The target is a band gap of 3.3 eV, with a tolerance of 0.1 eV. There are 10 crystals of space group Cmmm to choose from. Each band gap comes from a PBE+U calculation in SIESTA. Earlier calculations give the volume per atom for every candidate. They are listed here.

| candidate | volume per atom (Å³) |
|---|---|
| Ba3Zr2SnO9 | 15.08 |
| ZrGeO4 | 11.64 |
| ZrHfO4 | 12.96 |
| BaSrHf2O6 | 14.50 |
| SiGeO4 | 9.01 |
| HfTi3O8 | 11.42 |
| Ba3Ti2SnO9 | 13.82 |
| ZrSiO4 | 10.60 |
| TiSiO4 | 9.52 |
| HfGeO4 | 11.45 |

Earlier results for crystals of space group Cmmm show a trend. Those with a larger volume per atom mostly have a larger band gap. This trend guides the choice of candidates. The first crystal tried is ZrSiO4, with a band gap of 1.3 eV. The result is below the target. The next candidate should have a larger volume per atom. That is BaSrHf2O6, at 14.50 Å³, which gives 3.5 eV. From a straight line through the last two results, the volume per atom should be about 14.15 Å³. Ba3Ti2SnO9, with 13.82 Å³, is the nearest one left. It gives 2.3 eV. The search ends here without a match. Based on the results so far and the rule that guided the search, the wanted crystal should have a volume per atom between 13.82 Å³ and 14.50 Å³. None of the untried candidates falls in that range. The closest result was that of BaSrHf2O6, at 3.5 eV.